For AlN (zinc blende), the pressure should be -4.6 GPa, within 0.5 GPa. Which volume per atom gives this? BLYP+D3(BJ) calculations in VASP are used to find out. The choice of setting is limited to 10.417, 10.626, 10.834 and 11.042 Å³.

We begin at 10.417 Å³ and get -1.1 GPa. The value so far is too high. We know that a smaller volume means a higher pressure. So the next setting is 10.834 Å³. It gives -8.3 GPa. The last two runs give a straight line. It reaches the target at about 10.62 Å³. We run at 10.626 Å³, the nearest setting, and get -4.8 GPa. That is close enough. The search took three runs.